The target here is an in-plane stress of -7.80 GPa for WMo3Te2S6 (Imm2), accepted within 0.70 GPa. Runs at different values of the biaxial strain in the (010) plane are calculated with r2SCAN+D3(BJ) in VASP until one meets it. Runs are available only at the following settings: -3, -1.5, +1.5 and +3 %.

The starting point is -1.5 %, and the result there is -3.88 GPa. The next setting follows from the fact that more stretching needs more tensile stress. Since the value so far is too high, the run is made at -3 %, and the result is -8.20 GPa. This value matches -7.80 GPa within the tolerance, which ends the search.